### AsI3 (R-3): the pressure at which a target lattice parameter a is reached

The lattice parameter a of AsI3 (R-3) is to be brought to 6.995 Å, within 0.010 Å, by choice of the pressure. Runs at several settings are calculated with r2SCAN+D3(BJ) in GPAW 26.7.0. Runs may be carried out at 0, 0.5, 1 and 1.5 GPa, and at no other settings.

The first run is made at 0 GPa, and 7.185 Å is obtained. Because pressure usually shortens the lattice parameters, a value that is too high indicates on which side the next setting should lie. The setting 1 GPa was taken and yielded 7.038 Å.

A straight line through the last two runs reaches the target at about 1.29 GPa. The nearest available setting, 1.5 GPa, gives 6.992 Å. With this, the target of 6.995 Å is met within the tolerance, and the search is ended.

The runs are summarised below in the order in which they were made.

| pressure (GPa) | a (Å) |
|---|---|
| 0 | 7.185 |
| 1 | 7.038 |
| 1.5 | 6.992 |